We look among 13 films with (10-10) faces for one with a work function of 4.147 eV, within 0.060 eV. The work function is calculated with PBEsol in SIESTA, one candidate after another.

Earlier calculations provide the mean nearest-neighbour distance of every candidate. These values are collected in the following table.

```
candidate          crystal structure                     film  mean nearest-neighbour distance (Å)
AuSn(10-10)                NiAs type                   15.0 Å                               2.8040
GeSn(10-10)                NiAs type                   10.0 Å                               2.8229
NiTe2(10-10)               CdI2 type                   13.3 Å                               2.5382
LiAuSn(10-10)                      –   8 Å, Sn at the surface                               2.8180
Sc(10-10)                        hcp                    5.7 Å                               3.0300
Zn3In2(10-10)                      –  11 Å, In at the surface                               2.5860
Al2In(10-10)               CdI2 type                   10.6 Å                               2.8379
TiWN2(10-10)                   P-3m1                    4.9 Å                               2.0423
Pd(10-10)                        hcp                    4.7 Å                               2.6363
CuAuSn2(10-10)                 P-3m1                    7.3 Å                               2.6437
Li2ZnAu2Sn(10-10)                  –   8 Å, Zn at the surface                               2.7353
AlCo2Si2(10-10)                P-3m1                   10.2 Å                               2.2691
MgCd2O3(10-10)                 P-3m1                    8.4 Å                               2.1313
```

We know from earlier results that, within films with (10-10) faces, a larger mean nearest-neighbour distance usually comes with a smaller work function, and we let this guide the choice.

Starting with NiTe2(10-10), we obtain a work function of 4.745 eV.

Too high. Following the rule of thumb, we move to a larger mean nearest-neighbour distance and calculate AuSn(10-10) (2.8040 Å), which gives 4.121 eV.

This crystal therefore meets the target of 4.147 eV within the tolerance, and the search ends after two runs.